### Selecting among sheets that contain selenium a crystal with a chosen electron affinity

This section shows how to search a set of 11 sheets that contain selenium for an electron affinity of 3.26 eV, within 0.07 eV. The electron affinity of each candidate is calculated in turn with HSE06 in the unnamed code. The geometry of each crystal was fixed in advance by a relaxation with PBEsol.

The table below lists the band gap of each candidate, as known from earlier calculations.

```
candidate   band gap (eV)
AlInSe2             2.321
ZrSe2               1.026
Bi2Te2Se            1.371
Ga6Te4SeS           2.420
AlGaIn2Se4          2.307
SnSe2               1.437
HfSe2               1.157
P2Te2Se             0.966
GaInSe2             2.134
Ga3Te2Se            2.325
Y2Te2Se             1.410
```

It helps to know a trend seen in earlier results for sheets that contain selenium: a larger band gap usually comes with a smaller electron affinity. We rely on this trend when picking candidates.

We begin with Y2Te2Se. Its electron affinity comes out as 4.86 eV. We are above the target, so we look for a larger band gap. The choice falls on Ga6Te4SeS, with 2.420 eV, which gives 3.23 eV. With this result we have found the crystal we were looking for, and no further candidates need to be examined.